**Selecting from crystals of three elements by band gap**

The task is to find, among 11 crystals of three elements, a crystal whose band gap is 1.8 eV, with a tolerance of 0.1 eV. Each candidate is calculated in turn using HSE06 in VASP. Before these calculations, the structures were relaxed with PBEsol.

As a guide, the table below shows the mean atomic mass of each candidate, known beforehand.

| candidate | structure | mean atomic mass (u) |
|---|---|---|
| Ga4SbP3 | P-43m | 61.70 |
| ZrSi2O6 | C222 | 27.04 |
| CdCN2 | R-3m | 38.11 |
| Hg4SeS3 | P3m1 | 122.19 |
| Mg4GePb | P4/mmm | 62.84 |
| ZnPbSe2 | P3m1 | 107.63 |
| Ge2Bi2Se5 | Cm | 106.45 |
| Ga2HgS4 | I-4 | 66.90 |
| K4CdP2 | R-3m | 47.25 |
| TiSn3O8 | R-3 | 44.33 |
| Zn2SnS3 | P-3m1 | 57.61 |

For crystals of three elements, previous results indicate that the band gap is mostly smaller where the mean atomic mass is higher. The search makes use of this when choosing the next crystal. The first candidate is Zn2SnS3, whose band gap comes out as 0.0 eV. Since the value falls short of the target, the next candidate should have a lower mean atomic mass. This is ZrSi2O6, at 27.04 u, which yields 6.7 eV. From the last two results, a straight line suggests a mean atomic mass of about 49.40 u. The remaining candidate closest to this is K4CdP2 (47.25 u), giving 1.6 eV. The last two results, taken on a straight line, point to a mean atomic mass of about 46.46 u. We therefore take TiSn3O8, whose mean atomic mass of 44.33 u is nearest, and obtain 3.6 eV. The search ends here without a match. Judging by the results so far and the rule that guided the search, the crystal sought should have a mean atomic mass between 44.33 u and 47.25 u, yet none of the candidates still untried falls in that range. The closest result was that of K4CdP2, at 1.6 eV.